**Search over biaxial strain in the (100) plane for the band gap of HfSiO4 (Cmmm)**

Goal: find the biaxial strain in the (100) plane at which the band gap of HfSiO4 (Cmmm) reaches 1.87 eV, within 0.01 eV. Calculated with PBE in VASP 6.6.1. Settings are limited to -2.4, -1.2, 0, +1.2 and +2.4 %. Other values cannot be run.

Started at 0 %. Result: 1.83 eV. Value too low so far. Direction unknown, so tried -1.2 %. Got 1.78 eV. By a straight line through the last two points, the target lies at about +1.0 %. The run at +1.2 %, the closest setting available, gives 1.88 eV. That is within the tolerance. We stop here.